Identification among films with (001) faces of a crystal with a given ionisation energy

Which of 16 films with (001) faces has an ionisation energy of 4.9 eV, to within 0.2 eV? Candidates are calculated one after another with PBE in CP2K.

The table below shows the band gap of each candidate, as obtained in earlier calculations.

```
candidate	crystal structure	film	band gap (eV)
Hf2S3O(001)	P2_1	13.1 Å	1.5
HfO2(001)	rutile	6.4 Å	4.2
SiGe2Sn(001)	C2/m	14.2 Å, H-capped	0.4
CoSbS(001)	P2_13	8.8 Å	0.2
Ge(001)	diamond	10.0 Å, H-capped	0.9
Sr2Ca3Br10(001)	–	11 Å, Sr at the surface	4.0
Ge5Sn(001)	C2/m	10.7 Å, H-capped	0.5
MgGeO3(001)	C2/m	22.9 Å	1.3
SiO2(001)	P4_12_12	10.7 Å	3.6
TiGe2O6(001)	C2	5.9 Å	2.7
SiGeO4(001)	P2_1	14.3 Å	2.6
Al4GeO8(001)	C2/m	22.8 Å	1.9
SrCaGe(001)	Pnma	9.2 Å	0.1
SrO(001)	rock salt	7.8 Å	2.5
ZrO2(001)	P2_1/c	8.0 Å	3.9
Al2Ge2O7(001)	C2/c	13.7 Å	3.2
```

Earlier results for films with (001) faces show that those with a larger band gap mostly have a higher ionisation energy. This trend guides the choice of the next candidate.

TiGe2O6(001) is taken as the starting candidate, and its ionisation energy is found to be 7.9 eV.

With the value too high, SrCaGe(001) is chosen next for its smaller band gap of 0.1 eV. The calculation returns 2.4 eV.

A straight line through the last two results puts the target at a band gap of about 1.3 eV. Among the remaining candidates, MgGeO3(001) comes nearest, with 1.3 eV, and it gives 6.3 eV.

A linear estimate from the two most recent results places the target near a band gap of 0.9 eV. The closest remaining candidate is Ge(001) (0.9 eV), which yields 4.8 eV.

The deviation from the target is within the tolerance, which identifies this crystal as the one sought.